**Which of the crystals that contain tin has the wanted maximum zone-centre phonon frequency without LO shift**

Which of these 15 crystals that contain tin reaches a maximum zone-centre phonon frequency without LO shift of 398 cm⁻¹ within 4 cm⁻¹? Running them in turn with PBE+D3(BJ) in GPAW 26.7.0.

Below is the bulk modulus for every candidate, taken from earlier calculations.

```
candidate  structure  bulk modulus (GPa)
PtSn2S6        P-3m1                  43
PtSnS4          C2/m                  43
PtSnS4          P2/m                  46
HfSnS4         P-3m1                  38
ZrSnS4         P-3m1                  39
ReSnS4         P-6m2                  53
GeSnSe2S2       P2/m                  39
TiSnS4         P-3m1                  42
TaSnSe4        P-3m1                  41
HfSnSe3S        P3m1                  36
TiSnSe4         P3m1                  35
GeSnSe2S2         Pm                  38
SnSeS           P2/m                  35
SnPbI6            R3                  12
GeSnSe4        P-3m1                  37
```

Earlier results on crystals that contain tin: bulk modulus and maximum zone-centre phonon frequency without LO shift mostly rise together. A higher bulk modulus usually means a higher maximum zone-centre phonon frequency without LO shift. This guides which candidate to try.

First candidate: ZrSnS4. Maximum zone-centre phonon frequency without LO shift: 354 cm⁻¹. Too low a result points to a higher bulk modulus, and PtSnS4 (P2/m), at 46 GPa, is calculated next, yielding 332 cm⁻¹. PtSnS4 (P2/m) breaks the trend. Cannot rely on bulk modulus alone. Search goes on. Under target, so higher bulk modulus next. Candidate ReSnS4, bulk modulus 53 GPa. Result: 396 cm⁻¹. Result for ReSnS4 is 396 cm⁻¹, close enough to 398 cm⁻¹. Search ends after three runs.